Among 11 crystals that contain niobium, a crystal with a density of 7.7 g/cm³, within 0.4 g/cm³, is sought. Candidates are calculated one after the other with r2SCAN in VASP 6.6.1. Each candidate is listed below with its mean atomic mass, which was known beforehand.

| candidate | mean atomic mass (u) |
|---|---|
| Hf3NbN4 (Pm-3m) | 85.55 |
| NbAl10W (R-3) | 45.55 |
| Zr3NbN4 (Pm-3m) | 52.83 |
| Nb2S5 (C2/m) | 49.44 |
| HfTiNbC3 (I4mm) | 59.22 |
| Zr2NbN3 (P-3m1) | 52.90 |
| NbVO5 (P2/m) | 31.98 |
| TaNbP2 (R-3m) | 83.95 |
| TaNbC2 (Pmm2) | 74.47 |
| Ta5Nb (P2/m) | 166.28 |
| NbMo (CsCl type) | 94.43 |

For crystals that contain niobium, it is known from earlier results that a higher mean atomic mass mostly goes with a higher density. Candidates are chosen with this in mind.

A first calculation was made for NbAl10W, giving 4.9 g/cm³. Since the result was too low, TaNbC2 was chosen next for its higher mean atomic mass of 74.47 u. A value of 10.7 g/cm³ was obtained. The linear estimate based on the last two results is a mean atomic mass of about 59.51 u. Since HfTiNbC3, with 59.22 u, comes nearest among the remaining candidates, it was chosen, and 8.7 g/cm³ was found. A linear estimate from the last two results places the target near a mean atomic mass of 51.60 u. The closest remaining candidate is Zr3NbN4, at 52.83 u, for which 7.5 g/cm³ was obtained. This crystal is therefore taken to be the one sought, and the search is concluded after four runs.